Which of the 9 crystals of space group Cmcm reaches a band gap of 4.3 eV, within 0.2 eV? The candidates are calculated in turn with mBJ, using VASP 6.6.1. The geometries entering these calculations come from an earlier relaxation with r2SCAN.

The following table gives the known mean atomic mass of every candidate.

```
candidate	mean atomic mass (u)
WO3	58.0
CuAgSe	83.5
TaSbO5	54.7
CaHf2O5	59.6
BaSrZr2O6	50.3
CaSeO4	30.5
CaTeO4	38.6
ZnPtO3	61.7
CaSO4	22.7
```

The choice is guided by earlier results for crystals of space group Cmcm, which show that those with a higher mean atomic mass mostly have a smaller band gap.

We begin with ZnPtO3, which gives 2.3 eV. Too low. We move to a lower mean atomic mass and take BaSrZr2O6, whose mean atomic mass is 50.3 u. The result is 4.4 eV. The result falls within the tolerance, and the search among the crystals stops here after two runs.